To find the biaxial strain in the (001) plane that brings the volume per atom of SrI2 (fluorite) to 45.698 Å³, within a tolerance of 0.200 Å³, a sequence of PBE calculations was run with Quantum ESPRESSO. In practice this question can only be addressed at -1.5, 0, +1.5 and +3 %, since these are the only settings at which runs are possible.

A calculation at +1.5 % provides the starting value of 44.496 Å³.

The result so far was too low, and since stretching a crystal usually gives it more volume, the next run used +3 %, which gave 45.612 Å³. The result is therefore close enough to the target, and the search concluded after two runs.